Searching crystals that contain arsenic for a given maximum zone-centre phonon frequency without LO shift

Out of 12 crystals that contain arsenic, we want the one with a maximum zone-centre phonon frequency without LO shift of 331.03 cm⁻¹, within 8.00 cm⁻¹. Candidates are calculated in turn with SevenNet-l3i5, using SevenNet 0.13.0. For each candidate, the mean nearest-neighbour distance is already known from earlier calculations, as listed here.

| candidate | structure | mean nearest-neighbour distance (Å) |
|---|---|---|
| Ga5SbAs3P | R3m | 2.468 |
| GaAs | zinc blende | 2.491 |
| BaLiAs | P-6m2 | 2.919 |
| LiAg2As | Heusler | 2.822 |
| Ga5InAs6 | P31m | 2.504 |
| In5Sb4As | R3m | 2.816 |
| Ga5AsP4 | Cm | 2.388 |
| Zr3As4 | I-43d | 2.827 |
| GaInAsN | R3m | 2.157 |
| CaLaPd4As4 | C2/m | 2.689 |
| GaAlAs2 | P-4m2 | 2.488 |
| Ba2VAsN4 | P4mm | 2.129 |

We can use what is known for crystals that contain arsenic. In earlier results, those with a larger mean nearest-neighbour distance mostly had a lower maximum zone-centre phonon frequency without LO shift, so that is how we pick. For GaInAsN, the first candidate, the maximum zone-centre phonon frequency without LO shift is 417.31 cm⁻¹. Above the target, so a larger mean nearest-neighbour distance is next: Ga5SbAs3P with 2.468 Å. Result: 319.58 cm⁻¹. Fit a straight line to the last two results and the target falls at a mean nearest-neighbour distance of roughly 2.432 Å. We take Ga5AsP4, with 2.388 Å, and get 329.58 cm⁻¹. That is close enough to 331.03 cm⁻¹. This crystal is the answer, and the search took three runs.